# A search over thickness of a film with (100) faces for a target density of states near the Fermi level of WMoSi4 (C2/m)

The question here is which thickness of a film with (100) faces gives WMoSi4 (C2/m) a density of states near the Fermi level of 0.56 states/eV per atom, within 0.04 states/eV per atom. We calculate the density of states near the Fermi level with AM05, using SIESTA. Before these calculations, we relax the crystal structures with PBEsol. We can only run the calculations at 3.9, 7.8, 11.7 and 15.6 Å.

The first run, at 11.7 Å, gives 0.40 states/eV per atom. We are below the target but cannot yet tell which way to go, so we run at 3.9 Å as well. This gives 1.14 states/eV per atom. Since the results at 3.9 Å and 11.7 Å bracket the target, we choose 7.8 Å, which lies between them, and obtain 0.55 states/eV per atom. Since the value is within the tolerance, the search ends.